**A survey of crystals that contain tin for a prescribed formation energy**

Among 9 crystals that contain tin, a crystal is sought with a formation energy of -0.860 eV/atom, within a tolerance of 0.100 eV/atom. The formation energy of each candidate is calculated in turn with mBEEF, using VASP 6.6.1. Earlier calculations provide the mean nearest-neighbour distance for every candidate, as given in the following table.

| candidate | structure | mean nearest-neighbour distance (Å) |
|---|---|---|
| NaGaSnS4 | I-4 | 2.37 |
| Sr2TiSnO6 | Fm-3m | 2.14 |
| Zr3SnO8 | I-42m | 2.03 |
| In2Au2Sn | P-3m1 | 2.80 |
| Cu2ZnSnSe4 | I-4 | 2.45 |
| Pd3Sn7 | Im-3m | 2.80 |
| SnSeS | P4/mbm | 2.50 |
| Cd2SiSnP4 | I-4 | 2.37 |
| HfSnS4 | I-4 | 2.39 |

The choice is guided by a trend in earlier results for crystals that contain tin: those with a larger mean nearest-neighbour distance mostly show a higher formation energy.

The first calculation, for Sr2TiSnO6, gives a formation energy of -2.946 eV/atom. The result lies below the target. A candidate with a larger mean nearest-neighbour distance is therefore selected, namely SnSeS, at 2.50 Å, and its calculation yields -0.088 eV/atom. Drawing a straight line through the two most recent results, the target corresponds to a mean nearest-neighbour distance of approximately 2.40 Å. The closest remaining candidate is HfSnS4, at 2.39 Å, which gives -0.906 eV/atom. This crystal is therefore the one sought, and the search ends.